We want to find the share of Ta replaced by Nb at which the density of TaSe2 (R3m) reaches 8.28 g/cm³, within 0.10 g/cm³. To answer this, we run calculations with rev-vdW-DF2 in VASP 6.6.1. Our runs are limited to the settings 0, 25, 75 and 100 %.

We start at 25 % and obtain 7.98 g/cm³. The value lies below the target. Since a single run does not tell us the direction, we try 75 % next and obtain 6.91 g/cm³. We fit a straight line to the last two runs and find the target at roughly 11 %. Running at 0 %, the nearest available setting, gives 8.53 g/cm³. The target of 8.28 g/cm³ lies between the results for 0 % and 25 %, two neighbouring settings, but neither result falls within the tolerance. The closest is 0 %, with 8.53 g/cm³. A straight line between the two results reaches the target at about 11 %.

The following table summarises each run of this search in the order it takes place.

| share replaced (%) | density (g/cm³) |
|---|---|
| 25 | 7.98 |
| 75 | 6.91 |
| 0 | 8.53 |